We searched 10 films that contain indium for one with an electron affinity of 3.0 eV, within 0.1 eV, computing the electron affinity of each candidate in turn with WC in GPAW. The crystal structures had been relaxed beforehand with PBEsol. Earlier calculations give the band gap of each candidate, listed below.

```
candidate        crystal structure                    film  band gap (eV)
AlIn2Sb3(100)                I-4m2                   4.5 Å          1.115
GaIn2As2P(010)                  Cm                   6.2 Å          0.417
GaInS2(100)                 Pmn2_1                   7.5 Å          1.389
InTlS2(11-20)                 R-3m                   5.8 Å          0.784
InSb(110)              zinc blende                   4.6 Å          1.115
AlGaInP3(11-20)               P3m1                   5.9 Å          0.527
GaInSb2(11-20)                P3m1                   4.5 Å          1.321
YGa2InN4(010)                    –  12 Å, Y at the surface          0.756
Al2GaIn2P5(010)                 Cm                   6.0 Å          0.561
ScAlInN3(010)                 Imm2                   6.7 Å          1.514
```

The choice is guided by earlier results for films that contain indium, in which a larger band gap mostly came with a smaller electron affinity. We started with AlGaInP3(11-20), which gives 4.9 eV. The value is above the target, and the next candidate therefore has a larger band gap. For GaInS2(100), with 1.389 eV, the result is 4.4 eV. Too high, so a larger band gap was needed next. ScAlInN3(010), with a band gap of 1.514 eV, yields 2.9 eV. This is within the tolerance, so the crystal sought has been found after three runs.